The question was at which strain along [001] under uniaxial stress the density of KLaHf2O6 (I-42m) reaches 7.625 g/cm³, within 0.007 g/cm³. I answered it with MACE-MPA-0+D3(BJ) calculations in MACE. Runs are possible at -1.5, 0, +1.5 and +3 % and at no setting in between.

First I tried 0 % and got 7.718 g/cm³.

With the current value too high, and given that stretching a crystal usually lowers its density, the sensible next step was +3 %. It produced 7.628 g/cm³. Since that falls inside the tolerance, no further runs were needed. In total it took two runs.